Determination of the strain along [100] under uniaxial stress that sets the volume per atom of Co3Ni4Cu (P4mm)

This search looks for the strain along [100] under uniaxial stress that gives Co3Ni4Cu (P4mm) a volume per atom of 11.087 Å³, allowing 0.009 Å³. All runs are done in LAMMPS with EAM. The available settings are restricted to -2, -1, 0, +1 and +2 %.

Starting point: 0 %, with a result of 11.102 Å³.

With the result too high, the search turns to the side indicated by physics: stretching a crystal usually gives it more volume. Accordingly, −1 % is run next and returns 11.058 Å³.

The search stops here without success. 11.087 Å³ falls between the results for −1 % and 0 %, which are adjacent settings, and neither comes within the tolerance. The nearest value, 11.102 Å³, belongs to 0 %. Interpolating linearly gives about −0.3 % for the target.